You wanted to know what isotropic strain brings the energy above the undeformed crystal of Pd (fcc) to 43 meV/atom, give or take 3 meV/atom. I ran r2SCAN calculations in the unnamed plane-wave code to find out. We can run at +0.5, +1, +1.5, +2, +2.5 and +3 %, but not at anything in between or beyond those.

I started at +0.5 %, which gave 2 meV/atom. So far the value had come out too low. As the energy rises as the crystal is deformed further, the sensible next step was +1.5 %, and that run gave 16 meV/atom. That step went the right way but not far enough, so I went further, to +2.5 %, which gave 43 meV/atom. That falls within the tolerance, so no further runs were needed.